**Target volume per atom for Al4SbAs3 (R3m) and the biaxial strain in the (0001) plane that yields it**

Question: at which biaxial strain in the (0001) plane does the volume per atom of Al4SbAs3 (R3m) reach 24.86 Å³, within 0.07 Å³? Calculations with PBE in Quantum ESPRESSO 7.5 answer it. Runs are available only at -2, -1, 0, +1 and +2 %.

Starting at 0 % gives 25.05 Å³. The value is too high, and stretching a crystal usually gives it more volume. So −2 % comes next. It gives 24.30 Å³. The target lies between the results at −2 % and 0 %. So the next run is at −1 %, between them. It gives 24.68 Å³. The search ends without a match. −1 % and 0 % are neighbours, and 24.86 Å³ falls between their results. Neither is close enough. Closest: −1 % at 24.68 Å³. Linear interpolation puts the target near −0.5 %.